### Finding the share of Sb replaced by P at which In4Sb3As (P-43m) reaches a chosen mean nearest-neighbour distance

The aim here is a mean nearest-neighbour distance of 2.6980 Å for In4Sb3As (P-43m), accurate to 0.0090 Å, and the setting to vary is the share of Sb replaced by P. All runs use PBE in VASP. It is worth stating the constraint explicitly: the only settings available for runs are 0, 33.3, 66.7 and 100 %.

The first calculation is done at 100 %. It gives 2.5974 Å. The first run used a setting at one end of the available range, and its value came out too low. Only settings on one side remain, so the next run uses 33.3 %. It gives 2.6987 Å. With 2.6987 Å at 33.3 %, the target is met. In total we needed two runs.